# Locating a wanted maximum gap near the Fermi level among point defects in crystals that contain aluminium

Calculations with PBEsol in the unnamed code are used to search 11 point defects in crystals that contain aluminium for one whose maximum gap near the Fermi level comes to 1.60 eV, allowing a deviation of 0.10 eV, with one candidate calculated at a time. Earlier calculations have already provided the distance to the site's neighbours for every candidate, and these values are collected below.

| candidate | crystal structure | defect | mean distance to neighbours (Å) |
|---|---|---|---|
| AlCuSe2 | I-42d | Cd-doped, cell of 40 atoms | 2.63 |
| LaAlO3 | R-3c | Zr-doped, cell of 40 atoms | 2.61 |
| ScAl2N3 | P6_3mc | 16.7% C | 2.09 |
| Al2GaB2N5 | R3m | Cd-doped, cell of 40 atoms | 2.07 |
| AlGaCu2S4 | I-42m | 10% Zn | 2.32 |
| Al3Ga2Sb5 | C2 | Sn-doped, cell of 30 atoms | 2.84 |
| Y3Al2GaIn2N8 | Cm | Ti-doped, cell of 32 atoms | 2.17 |
| RbKAl2F8 | Cmmm | Si-doped, cell of 24 atoms | 1.76 |
| Al6Ge5 | R-3c | Si-doped, cell of 44 atoms | 2.54 |
| AlAgS2 | P3m1 | 2.78% Te | 2.61 |
| AlN | wurtzite | Sb-doped, cell of 72 atoms | 2.24 |

Previous results for point defects in crystals that contain aluminium suggest an opposing trend: where the distance to the site's neighbours is larger, the maximum gap near the Fermi level is mostly smaller, and the search draws on this.

For the first candidate, Ti-doped Y3Al2GaIn2N8, the result is 0.98 eV. Because the value is below the target, ScAl2N3 with 16.7% C is tried next, since its distance to the site's neighbours of 2.09 Å is smaller. It returns 1.55 eV. This is accordingly the crystal that the search set out to find.